The aim is to identify, among 12 crystals that contain zinc, a crystal whose formation energy is -1.20 eV/atom to within 0.06 eV/atom. Candidates are calculated one after another with PW91 using SIESTA.

For every candidate, the mean atomic mass is available in advance, as shown here.

<table>
<tr><th>candidate</th><th>structure</th><th>mean atomic mass (u)</th></tr>
<tr><td>Zn3As2</td><td>Pn-3m</td><td>69.20</td></tr>
<tr><td>Cu2ZnSnSe4</td><td>I-4</td><td>78.38</td></tr>
<tr><td>ZnO</td><td>wurtzite</td><td>40.69</td></tr>
<tr><td>Mg2Zn2CdO5</td><td>R3m</td><td>37.18</td></tr>
<tr><td>ZnBe2Cd4HgSe8</td><td>Cm</td><td>85.34</td></tr>
<tr><td>Sr3Zn6Sb2As4</td><td>C2/m</td><td>79.89</td></tr>
<tr><td>ZnInTlO4</td><td>R3m</td><td>64.08</td></tr>
<tr><td>MgZn4S5</td><td>R3m</td><td>44.61</td></tr>
<tr><td>Mg2Zn2GeO5</td><td>R3m</td><td>33.20</td></tr>
<tr><td>ZnCdPt2</td><td>P4/mmm</td><td>141.99</td></tr>
<tr><td>Zn6SeS5</td><td>P3m1</td><td>52.63</td></tr>
<tr><td>ZnCuH4S2O10</td><td>P-1</td><td>19.84</td></tr>
</table>

Among crystals that contain zinc, a higher mean atomic mass has mostly gone with a higher formation energy in earlier results, and the search uses this as a guide.

The first candidate is ZnCdPt2, with a formation energy of -0.45 eV/atom. As the result exceeds the target, the next candidate should have a lower mean atomic mass. ZnBe2Cd4HgSe8, with 85.34 u, yields -0.56 eV/atom. The value is above the target. Next comes a crystal with a lower mean atomic mass: Zn6SeS5, at 52.63 u. Its result is -0.89 eV/atom. A linear estimate from the last two results places the target near a mean atomic mass of 21.90 u. The closest remaining candidate is ZnCuH4S2O10, at 19.84 u, which yields -1.22 eV/atom. The result is close enough to -1.20 eV/atom, so this is the crystal that was looked for. The search took four runs.